### Finding the thickness of a film with (10-10) faces that gives AlN (wurtzite) a chosen band gap

The question is which thickness of a film with (10-10) faces brings the band gap of AlN (wurtzite) to 3.07 eV, within 0.01 eV. Calculations with r2SCAN in the unnamed code answer it. The set of possible settings is limited to 8.1, 10.8, 13.6 and 16.3 Å.

Run one is at 13.6 Å. It gives 3.23 eV.

That is too high. The direction is not yet clear, so a second run follows at 8.1 Å. It gives 3.07 eV.

This is close enough to 3.07 eV. The search is complete.